Fe4Co3Ni (Pmm2): the biaxial strain in the (010) plane that gives a chosen density

The density of Fe4Co3Ni (Pmm2) is to be brought to 8.41 g/cm³, within 0.03 g/cm³, by choosing the biaxial strain in the (010) plane. The calculations use SevenNet 0.13.0 with SevenNet-l3i5. Calculations can be done at -2, -1, 0, +1 and +2 % and at no other setting.

A first calculation at −2 % yields 8.90 g/cm³. It is known that stretching a crystal usually lowers its density. With the current value too high, the search continues at −1 %, which yields 8.71 g/cm³. The last two runs, joined by a straight line, point to about +0.6 %. At +1 %, the nearest setting available, the result is 8.40 g/cm³. This agrees with 8.41 g/cm³ to within the tolerance, and the search is complete.